Worked exercise: screening crystals that contain indium for a given effective hole mass

We searched among 13 crystals that contain indium for one with an effective hole mass of 0.42 mₑ, within 0.02 mₑ, calculating the effective hole mass of one candidate at a time with r2SCAN+D3(BJ)-ATM in the unnamed plane-wave code. The table below lists the minimum direct gap of each candidate, taken from earlier calculations.

```
candidate     structure  minimum direct gap (eV)
Li2In2SeS3           C2                    2.534
Ga3InTe2Se2        P3m1                    0.601
InHO               Fddd                    2.903
ScIn5N6            P31m                    1.011
Al2GaIn2N5          R3m                    1.104
GaInS2            P-6m2                    1.565
GaInSe2             R3m                    0.922
InSe           P6_3/mmc                    0.877
AlInCdO4            R3m                    1.672
AlGaIn2Sb3As         Cm                    0.464
Al2InSb3             Cm                    1.254
In4AsP3            P3m1                    0.806
In5As4P             I-4                    0.332
```

Among crystals that contain indium, earlier results showed that the effective hole mass was mostly larger where the minimum direct gap was larger. The search followed this trend. We began with InHO and obtained 0.66 mₑ. Since the last result was too high, a candidate with a smaller minimum direct gap was taken. For Li2In2SeS3 (2.534 eV), 0.61 mₑ was obtained. The linear estimate from the last two runs was a minimum direct gap of about 1.132 eV. Among the crystals left, Al2GaIn2N5, at 1.104 eV, was nearest, and its calculation gave 0.46 mₑ. A straight line through the last two results put the target at a minimum direct gap of about 0.723 eV. Of the remaining candidates, In4AsP3 came nearest, at 0.806 eV, and gave 0.17 mₑ. Treating the last two results as lying on a straight line suggested a minimum direct gap of about 1.063 eV, so ScIn5N6, with 1.011 eV, was calculated next, yielding 0.43 mₑ. With the value inside the tolerance around the target of 0.42 mₑ, this crystal was the answer, found after five runs.